The aim is the pressure at which MgTi2NiO6 (R3) has a lattice parameter c of 13.8012 Å, within 0.0100 Å. Runs with rigid-ion Morse in LAMMPS are used to find it. The available settings are limited to 0, 2.5, 5 and 7.5 GPa.

The search starts at 2.5 GPa, which gives 13.9501 Å. It is known that pressure usually shortens the lattice parameters. The value so far being too high, 7.5 GPa was chosen next and gave 13.7988 Å. This is within the tolerance. The search ends after two runs. Interpolation between the results gives about 7.42 GPa for exactly 13.8012 Å.